## The electron affinity of films that contain oxygen: a search for a target value

The task is to find, among 10 films that contain oxygen, a crystal with an electron affinity of 1.27 eV, give or take 0.20 eV. Calculations with vdW-DF-cx, carried out in SIESTA 5.4.2, are made for one candidate after another.

From earlier calculations, we know the band gap of each candidate. The values are collected in the table below.

```
candidate,crystal structure,film,band gap (eV)
SnO2(001),rutile,6.4 Å,0.531
SiGeO4(010),Cmmm,12.4 Å,1.849
ZnWO4(010),P2/c,11.6 Å,3.001
ZnO(001),rock salt,14.9 Å,0.993
Sr2ZnCu2S2O2(100),I4/mmm,7.9 Å,1.050
Ta2O5(010),Cmmm,19.5 Å,0.880
TiO2(100),C2/m,17.6 Å,2.748
InGaZnO4(11-20),R3m,8.2 Å,1.348
HfO2(100),P4_2/nmc,5.3 Å,2.659
Li2O(111),antifluorite,13.4 Å,3.377
```

Among films that contain oxygen, a larger band gap has mostly gone together with a smaller electron affinity in earlier results, and the search uses this to decide which candidate to try.

Our first calculation is for TiO2(100), and it returns an electron affinity of 4.71 eV. That result is too high, so a crystal with a larger band gap comes next: Li2O(111), whose band gap is 3.377 eV. It gives 0.43 eV. The linear estimate based on the two most recent results is a band gap of about 3.254 eV. ZnWO4(010) comes closest among the remaining crystals, at 3.001 eV, and gives 4.23 eV. At this point the search comes to an end without finding the crystal it was after. Both the guiding rule and the earlier results indicate a band gap between 3.001 eV and 3.377 eV, but among the candidates not yet tried there is none whose band gap lies between these bounds. The closest of the computed values was that of Li2O(111), namely 0.43 eV.